**Which of the crystals that contain silicon has the wanted effective electron mass?**

We looked for a crystal among 14 crystals that contain silicon whose effective electron mass is 0.376 mₑ, with a tolerance of 0.020 mₑ. Each candidate was calculated in turn with PBEsol+D3(BJ) in GPAW. The structures we used were relaxed beforehand with a different method, PBEsol. We start from the minimum direct gaps of the candidates, which were calculated before:

| candidate | structure | minimum direct gap (eV) |
|---|---|---|
| ZnSiO3 | C2/m | 2.8 |
| SiO2 | P4_12_12 | 5.6 |
| ZnSiN2 | P3m1 | 0.7 |
| ZnSiN2 | R-3m | 2.8 |
| Si3Ge3N8 | R3 | 3.2 |
| SiO2 | Imma | 6.5 |
| Si3SnO8 | P2/m | 3.0 |
| CdSiAs2 | I-42d | 0.6 |
| Si2CO6 | C2 | 6.3 |
| SiC | zinc blende | 4.5 |
| SiO2 | P3_221 | 6.1 |
| Si2GeO6 | C2 | 4.9 |
| ZnSiAs2 | I-42d | 1.0 |
| SnSiO4 | Cmmm | 2.1 |

Earlier results for crystals that contain silicon show that those with a larger minimum direct gap mostly have a larger effective electron mass. We used this to guide which candidate to try.

The first candidate is Si2CO6, and its effective electron mass comes out as 0.530 mₑ. This is higher than we want, so we went to Si2GeO6, whose minimum direct gap of 4.9 eV is smaller. We get 0.521 mₑ. The value is above the target, so we picked Si3Ge3N8, which has a smaller minimum direct gap (3.2 eV). Its result is 0.365 mₑ. That is close enough, so this is the one.